# The volume per atom of Mg3Cd3Te5Se (P3m1) as a function of biaxial strain in the (10-10) plane

Using UPET with PET-MAD-S 1.6, we search for the biaxial strain in the (10-10) plane giving Mg3Cd3Te5Se (P3m1) a volume per atom of 33.71 Å³, within 0.06 Å³. We can run at 0, +1.2, +2.4 and +3.6 % only.

A first run at 0 % returns 33.36 Å³. Next comes +2.4 %, chosen because stretching a crystal usually gives it more volume and the value so far is too low. This run gives 34.17 Å³.

A straight line through the last two runs reaches the target at about +1.0 %. The nearest available setting is +1.2 %, which gives 33.75 Å³. This lies within the tolerance of the target, so the search ends after three runs.

For reference, all runs appear in the following table in order of execution.

```
strain (%)  volume per atom (Å³)
0                          33.36
2.4                        34.17
1.2                        33.75
```